Exercise: at which biaxial strain in the (001) plane does the density of Cd4TeSe2S (Pm) reach 5.52 g/cm³, within 0.01 g/cm³? Calculations with PET-MAD-S 1.6 in UPET 0.3.1 answer this. Runs are possible only at -2, -1, 0, +1 and +2 %.

At 0 %, the first run gives 5.41 g/cm³.

So far the result is too low, and stretching a crystal usually lowers its density. This points to -2 %, which gives 5.52 g/cm³. This is within the tolerance, and the search stops here, after two runs.